The aim is to find, among 12 crystals that contain gallium, a crystal with a band gap of 1.35 eV, accepted within 0.10 eV. Each candidate is calculated separately with TASK, using GPAW 26.7.0. Before these calculations, the structures had been relaxed with a different method, PBEsol. Each candidate's mean atomic mass is already known. The table below lists these values.

| candidate | structure | mean atomic mass (u) |
|---|---|---|
| AlGaInP3 | P3m1 | 50.74 |
| GaInO3 | R-3 | 46.51 |
| AlGa3O6 | Cm | 33.21 |
| Ga2O3 | R-3c | 37.49 |
| AlGa5As6 | P3m1 | 68.76 |
| GaInN2 | P-4m2 | 53.14 |
| Sc2GaN3 | P3m1 | 33.61 |
| GaTlTeSe | P4/mbm | 120.17 |
| Be2GaCuS4 | I-42m | 34.94 |
| AlGa2N3 | Cc | 34.74 |
| GaF3 | R-3c | 31.68 |
| GaTlTeSe | Fmmm | 120.17 |

For crystals that contain gallium, earlier results indicate that the band gap is mostly smaller where the mean atomic mass is higher. The search uses this to decide which candidate to try.

The first candidate is GaF3, with a calculated band gap of 7.38 eV. Since the value is too high, a candidate with a higher mean atomic mass is chosen next. This is GaTlTeSe (P4/mbm), whose mean atomic mass is 120.17 u, and its result is 1.42 eV. This value matches 1.35 eV within the tolerance, so this crystal is the one that was looked for.